Which share of Ga replaced by B gives AlGa2InP4 (Amm2) a volume per atom of 21.398 Å³, within 0.200 Å³? We find out by calculation with PBEsol in the unnamed code. Runs are available only at 0, 25, 50, 75 and 100 %.

We begin at 100 %. The result is 16.594 Å³. The search starts at the edge of the range of settings. That first value is already too low. So every remaining candidate lies on one side. Next comes 75 %. The result is 17.732 Å³.

The last step helped but fell short. Going on to 25 % gives 20.169 Å³. The direction was correct. The step was too short. At 0 %, further along, the value is 21.423 Å³. That result is close enough to the target of 21.398 Å³. The search stops here.